**Tuning the minimum direct gap of BeO (wurtzite) by biaxial strain in the (0001) plane**

This search concerned the biaxial strain in the (0001) plane needed for BeO (wurtzite) to reach a minimum direct gap of 8.84 eV, within 0.04 eV. The minimum direct gap was calculated with HSE06, using Quantum ESPRESSO 7.5. Prior to these calculations, PBE had been used to relax the crystal structures. Runs could be performed only at 0, +1.2, +2.4 and +3.6 %.

Starting at +1.2 %, the first result was 9.08 eV. The value was too high. Since one run alone did not show which way to go, a second run followed at 0 %, giving 9.35 eV. Drawing a straight line through the last two results placed the target near +2.3 %. The closest setting available was +2.4 %, and it gave 8.82 eV. The result lay within the tolerance of the target, so the search for 8.84 eV was complete after three runs.